The question here is at which share of O replaced by S the lattice parameter c of Li2SnO3 (Cmc2_1) reaches 5.38 Å, within 0.06 Å. We answer it with MACE-MPA-0+D3(BJ) calculations in MACE. Only a fixed set of settings is available for runs, namely 0, 16.7, 66.7, 83.3 and 100 %.

Our first run is at 83.3 %, with a result of 6.06 Å.

That is too high, and from one run we cannot tell which way to go, so the second run is at 16.7 %. It gives 5.38 Å. That lands within the tolerance, so we are done after two runs.